Looking among crystals that contain indium for one with the wanted shear modulus

Which of these 9 crystals that contain indium has a shear modulus of 22 GPa, within 1 GPa? To find out, I calculate the shear modulus for one candidate at a time with PET-MAD-S 1.6 in UPET 0.3.1.

For reference, these are the volumes per atom of the candidates, known from earlier calculations:

```
candidate    structure  volume per atom (Å³)
GaIn3Sb3N         Amm2                 27.77
InB3Sb4             Pm                 21.63
AlGa5In2As8      I-4m2                 24.19
YScIn2N4          P3m1                 15.78
In2AsP             R3m                 27.05
InCu7            Fm-3m                 12.69
Sc6GaInN8           C2                 11.27
InCuSeS            R3m                 22.65
In2Cu2Se3S          C2                 23.68
```

What helps here is that, for crystals that contain indium, earlier results show a larger volume per atom mostly going with a lower shear modulus. I picked candidates on that basis.

Starting with InB3Sb4, the result was 45 GPa. Since the result is above the target, I moved to a larger volume per atom and took AlGa5In2As8 (24.19 Å³), which gave 36 GPa. The result lies above the target. The next candidate was In2AsP, with a larger volume per atom of 27.05 Å³, and it gave 26 GPa. That is too high, so the next candidate has a larger volume per atom: GaIn3Sb3N, with 27.77 Å³. It gave 22 GPa. Since that is close enough to 22 GPa, this crystal is the one the search was meant to find, and the search ends after four runs.